Here we look for a biaxial strain in the (001) plane that brings the mean nearest-neighbour distance of Ti6AlNi (Pm-3) to 2.594 Å. The tolerance is 0.001 Å. The runs use MEAM in LAMMPS 22 Jul 2025. Only a fixed set of settings can be run: -1, -0.5, 0, +0.5 and +1 %.

We start at 0 %. The result is 2.585 Å.

With the value too low, we look to what we know: stretching a crystal usually moves its atoms apart. This points to +1 %, which gives 2.594 Å.

That is within the tolerance, so the search stops here.